Searching crystals of three elements for a target volume per atom

We look among 9 crystals of three elements for a volume per atom of 9.4 Å³, within 0.3 Å³. The volume per atom is computed for a single candidate at a time, using LDA in VASP.

The mean atomic mass of every candidate is already known. The table lists it.

```
candidate  structure  mean atomic mass (u)
InAlN2        Pmc2_1                 42.45
TiTeS         P6_3mc                 69.18
Y3In5N8         Cmm2                 59.55
LiCu2Sn     P6_3/mmc                 63.19
ZrMoN2        P4/mmm                 53.80
VRuO4         P2_1/c                 36.00
Li5InTl          R3m                 50.56
MgZnO2         Fd-3m                 30.42
Pd3PtGe4          Pm                100.61
```

For crystals of three elements, earlier results point one way. When the mean atomic mass is higher, the volume per atom is mostly larger too. That helps decide which candidate to try.

First up is Li5InTl, with a volume per atom of 16.9 Å³. The result is above the target. We turn to a crystal with a lower mean atomic mass: MgZnO2, at 30.42 u. Its result is 9.2 Å³. With 9.2 Å³, MgZnO2 is close enough. The search ends here.